**Screening crystals of space group I4/mmm by static permittivity**

Using PBE in Quantum ESPRESSO 7.5, we calculate the static permittivity of 9 crystals of space group I4/mmm one after another until one reaches 7.42 within 0.30.

For each candidate, the band gap is known from earlier calculations and appears in the table below.

| candidate | band gap (eV) |
|---|---|
| MgC2 | 1.764 |
| BaC2 | 1.625 |
| Al2O3 | 4.306 |
| SrC2 | 1.681 |
| Li2PdH4 | 1.306 |
| Na2PtH4 | 2.150 |
| CaC2 | 1.346 |
| Na4BrCl3 | 4.675 |
| Zr2N2O | 1.591 |

We rely on earlier results for crystals of space group I4/mmm, in which a larger band gap mostly accompanies a lower static permittivity, to select among the candidates.

A first calculation for Al2O3 gives 7.91. To bring the value down, we select Na4BrCl3, whose band gap of 4.675 eV is larger, and obtain 7.21. The result identifies this crystal as the one sought.